At which share of C replaced by Si does the lattice parameter a of Nb2CO (Imm2) reach 3.0660 Å, within 0.0200 Å? Calculations with PBEsol in the unnamed plane-wave code answer this. Calculations are available only at the following settings: 0, 33.3, 66.7 and 100 %.

A first run at 0 % yields 2.9226 Å. Since the first run already sat at one end of the range of settings and its value was too low, the remaining candidates all lie on one side of it. Of these, 66.7 % comes next, and it gives 3.2579 Å. From a straight line through the two most recent results, the target lies at about 29 %. So the next run is at 33.3 %, the nearest available setting. It gives 3.0667 Å. That is close enough to 3.0660 Å, and the search stops after three runs.

To summarize, the table that follows gives each run in turn, in the order in which they were made.

| share replaced (%) | a (Å) |
|---|---|
| 0 | 2.9226 |
| 66.7 | 3.2579 |
| 33.3 | 3.0667 |